The ionisation energy of sheets that contain platinum and a search for a target value

The task is to find, among 17 sheets that contain platinum, a crystal whose ionisation energy is 6.01 eV to within 0.06 eV. I run PBE+D3(BJ) calculations in GPAW for one candidate after another.

The following table lists the band gap for every candidate, as known from earlier calculations.

\begin{tabular}{lrr}
\hline
candidate & form & band gap (eV) \\
\hline
PtSe2 & parallel, Se over a deeper Se & 0.200 \\
Pt2SnS6 & single layer & 1.993 \\
Pt3SnSe6S2 & single layer & 0.873 \\
HfPtSe4 & 2 layers & 0.402 \\
PtTe2 & turned 180°, Te over Te & 0.315 \\
HfPtS4 & 3 layers & 0.824 \\
PtS2 & parallel, S over Pt & 1.153 \\
VPt2Se6 & 2 layers & 0.170 \\
HfPt2S6 & 2 layers & 1.216 \\
PtSn2Se4S2 & single layer & 1.001 \\
Zr2PtSnS8 & single layer & 0.931 \\
NiPtO4 & single layer & 0.617 \\
Pt5Se8S2 & single layer & 1.281 \\
Pt3SnS8 & single layer & 1.316 \\
Hf4PtSe2S8 & single layer & 0.852 \\
PdPtS4 & 2 layers & 0.181 \\
HfPt3Se8 & 2 layers & 0.298 \\
\hline
\end{tabular}

Earlier results for sheets that contain platinum show that those with a larger band gap mostly have a higher ionisation energy. I use this to guide my choice.

For VPt2Se6, the first crystal I calculate, the result is 4.95 eV. To bring the value up, I go to a crystal with a larger band gap: Zr2PtSnS8 (0.931 eV). It gives 6.34 eV. Fitting a straight line through the two latest results, I estimate a band gap of about 0.750 eV. No remaining crystal is closer than HfPtS4, with 0.824 eV, which gives 6.00 eV. The result for HfPtS4, 6.00 eV, lies within the tolerance, so I stop here.